**Finding the share of Si replaced by C that gives Si (diamond) a target transverse speed of sound**

The aim is to find the share of Si replaced by C at which Si (diamond) has a transverse speed of sound of 12.3 km/s, to within 0.3 km/s. Calculations use PBE in VASP. Calculations can be done at 0, 12.5, 62.5, 87.5 and 100 % only.

We start at 0 %. The result is 5.2 km/s.

The search started at an end of the range. That result is too low. The remaining settings all lie on one side. We run 12.5 % next and obtain 5.5 km/s.

The last step went the right way but not far enough. The next run is at 87.5 %. It gives 10.0 km/s.

The direction was right, the step too short. We continue to 100 % and get 12.2 km/s.

This lies within the tolerance. The search stops here, after four runs.